The strain along [0001] under uniaxial stress at which Sn3N4 (P6_3/m) reaches a desired volume per atom

We look for the strain along [0001] under uniaxial stress that brings the volume per atom of Sn3N4 (P6_3/m) to 16.91 Å³, within 0.02 Å³, using PBE calculations in VASP. We can compute the crystal only at -3, -1.5, 0, +1.5 and +3 %.

We start at 0 % and obtain 17.16 Å³. So far the result is too high, and physics points the way: stretching a crystal usually gives it more volume. The search therefore tries −3 % and obtains 16.91 Å³. That is within the tolerance, so the search stops here.